The task was to find the biaxial strain in the (010) plane that brought the minimum direct gap of Zn3HgS4 (Pm) to 0.628 eV, within 0.020 eV. Each run was an LDA calculation done in VASP. The structures used here came from an earlier relaxation with r2SCAN. We restricted ourselves to 0, +1, +2 and +3 %, because no calculations could be carried out at any other setting.

The first run, at 0 %, gave 0.934 eV. We had started at one end of the range, and the result there was already too high. Because no setting lay further out on that side, the search could only continue in the other direction. The next run used +1 % and returned 0.837 eV. We drew a straight line through the last two results. It crossed the target at about +3.2 %, so we ran the nearest available setting, +3 %, and got 0.624 eV. Since this was close enough to the target of 0.628 eV, no further runs were needed.